This work finds, by SevenNet-0 calculations with SevenNet, the share of Sn replaced by Nb for which the density of VSn3O8 (Immm) equals 5.496 g/cm³ to within 0.050 g/cm³. Runs are available at 0, 33.3, 66.7 and 100 % and at no intermediate values.

Starting from 100 %, the result is 5.201 g/cm³. With the first run at an extreme setting falling short of the target, the search continues only toward the remaining side. At 33.3 %, the value is 5.815 g/cm³. From a straight line through the two latest results, the target lies near 68 %. We use 66.7 %, the closest setting, and obtain 5.471 g/cm³. Agreement with the target of 5.496 g/cm³ is within the tolerance, which concludes the search after three runs.